We have 9 crystals of two elements, and we want to find one with a transverse speed of sound of 1.526 km/s, within 0.060 km/s. The transverse speed of sound is calculated with PET-OMAD-S in UPET 0.3.1, one candidate at a time. For each candidate, the volume per atom is already known from earlier calculations. The table that follows lists them.

| candidate | structure | volume per atom (Å³) |
|---|---|---|
| BaPt2 | cubic Laves | 20.6 |
| ZnTe | wurtzite | 28.0 |
| SiC | zinc blende | 10.3 |
| PbF2 | fluorite | 17.1 |
| CuRu | WC type | 12.6 |
| Ta3Nb | Fm-3m | 17.6 |
| Ag2O | CdI2 type | 13.7 |
| Pd3Ru | Cu3Au type | 14.2 |
| AuPt3 | Cu3Au type | 15.5 |

When we choose among the candidates, a pattern from earlier results helps. In crystals of two elements, those with a larger volume per atom mostly have a lower transverse speed of sound.

The first candidate is CuRu. Its transverse speed of sound comes out as 2.583 km/s. Since the value exceeds the target, the next candidate should have a larger volume per atom. The calculation for Pd3Ru, whose volume per atom is 14.2 Å³, gives 2.841 km/s. This is further from the target than before, which the rule of thumb did not predict for Pd3Ru. Clearly, other things besides the volume per atom play a part. We keep searching. To bring the value down, a crystal with a larger volume per atom is needed. PbF2, with a volume per atom of 17.1 Å³, gives 1.551 km/s. This lies close enough to 1.526 km/s, so the search ends with this crystal after three runs.